**Finding a target bulk modulus among crystals of space group C2/m**

Among 14 crystals of space group C2/m, we look for one with a bulk modulus of 111.40 GPa, within 6.00 GPa. We calculate candidates one by one with rigid-ion Morse in LAMMPS. The next table collects the mean nearest-neighbour distance for each candidate, as found in earlier calculations.

| candidate | mean nearest-neighbour distance (Å) |
|---|---|
| Mg4ZrGeO8 | 1.9582 |
| Li2TiCoO4 | 1.9961 |
| SrCa4O5 | 2.3861 |
| MgZnSiO4 | 1.7437 |
| Ti3GeO8 | 1.9238 |
| BaCa3O4 | 2.4041 |
| Al4SiO8 | 1.7262 |
| Zr3GeO8 | 1.9827 |
| Sr3Ca2O5 | 2.4575 |
| BaZr2O5 | 2.1456 |
| Mg2Ge3O8 | 1.8713 |
| Al4GeO8 | 1.7595 |
| Mg2Zn2SiSnO8 | 1.9140 |
| Al4SnO8 | 1.7914 |

Earlier results for crystals of space group C2/m show that those with a larger mean nearest-neighbour distance mostly have a lower bulk modulus. We use this to guide the choice.

The first candidate is Mg2Zn2SiSnO8. It gives 154.01 GPa. We need a lower value, so we choose BaZr2O5, with a larger mean nearest-neighbour distance of 2.1456 Å. Its result is 128.58 GPa. Linear estimate: a mean nearest-neighbour distance of about 2.3021 Å. Among the remaining crystals, SrCa4O5 (2.3861 Å) comes nearest, and its result is 107.93 GPa. This is the crystal we are looking for, so the search stops here.